The Debye temperature of FeNi3 (Cu3Au type) depends on the share of Ni replaced by Co. We look for the setting that gives 385 K, within 3 K. Each run uses EAM in LAMMPS 22 Jul 2025. Only a fixed set of settings is available: 0, 33.3, 66.7 and 100 %.

We start at 0 %. The result is 424 K. The first run used a setting at one end of the range and gave a value that is too high. Only settings on one side remain. The next run therefore uses 66.7 %, which gives 384 K. This is close enough. We end the search here. Between the runs, exactly 385 K lies at about 65.0 %.